At which biaxial strain in the (11-20) plane does the mean nearest-neighbour distance of In3Ni2 (P-3m1) come to 2.626 Å, within 0.002 Å? We determine this with PBEsol in the unnamed plane-wave code. Calculations are possible at -1, 0, +1 and +2 % and at no intermediate or further settings.

At 0 %, the first run yields 2.616 Å.

The value so far is too low. Since stretching a crystal usually moves its atoms apart, the next run moves to +2 %, which gives 2.636 Å.

A straight line through the two latest results crosses the target near +1.0 %. We therefore calculate at +1 %, the nearest setting, and get 2.626 Å.

This lies within the tolerance of the target, so the search ends.